**Which share of Cu replaced by Ag gives Cu3TeS3Cl (R3m) the band gap we want?**

At which share of Cu replaced by Ag does the band gap of Cu3TeS3Cl (R3m) reach 1.110 eV, within 0.020 eV? I answer this with AM05 calculations in SIESTA. For this exercise, runs are possible at 0, 33.3, 66.7 and 100 % only.

I begin with 66.7 %, which yields 0.977 eV.
Too low, but from one point I do not know which way to move. A second run at 33.3 % gives 0.827 eV.
Drawing a straight line through the last two results, I expect the target near 96 %. I run the closest available setting, 100 %, and get 1.099 eV.
That is within the tolerance, which ends the search.

The table below lists all the runs I have just described, in the order in which I made them.

| share replaced (%) | band gap (eV) |
|---|---|
| 66.7 | 0.977 |
| 33.3 | 0.827 |
| 100 | 1.099 |